Which share of Zn replaced by Hg gives ZnSe (wurtzite) a lattice parameter c of 6.77 Å, within 0.02 Å? To find out, we ran Stillinger-Weber calculations in LAMMPS at several settings. We were able to run the calculations at 0, 25, 50, 75 and 100 %, and at no other settings.

A first calculation at 100 % gives a value of 7.03 Å. Since the value from the first run is too high and that run already used the end of the range, every remaining candidate lies on one side. The next candidate, 75 %, gives 6.91 Å. Drawing a straight line through the two most recent points gives roughly 46 % for the target. The closest setting we can use is 50 %, and it yields 6.78 Å. The search is therefore complete after three runs.